Using PBE in GPAW, I searched for the biaxial strain in the (001) plane at which SiGe3 (P-4m2) has a band gap of 0.227 eV, with a tolerance of 0.007 eV. All structures had first been relaxed with PBEsol, and these relaxed structures were then used for the calculations. Only a fixed set of settings was available for the calculations, namely -3, -2, -1 and 0 %, so the answer has to be one of these.

At -1 %, the first calculation gives 0.332 eV. As the value is too high and the right direction is not yet known, the next run was at -3 %. It gives 0.224 eV. The result is within the tolerance of the target, so the search finished after two runs.